For KNi2Se2 (I4/mmm), the question is which biaxial strain in the (001) plane brings the in-plane stress to −0.61 GPa, within 0.10 GPa. Runs with AM05 in VASP 6.6.1 settle it. For this question the available settings are -2, -1, +1 and +2 %, and the answer must be drawn from among them.

The search starts at −2 %, where the calculation gives −1.34 GPa. The value so far is too low. Since more stretching needs more tensile stress, the next setting lies on the side that corrects this, and it is +1 %. It gives 0.64 GPa. The last two runs, joined by a straight line, point to roughly −0.9 %. At −1 %, the nearest available setting, the result is −0.67 GPa. This lies within the tolerance of the target, so the search ends after three runs.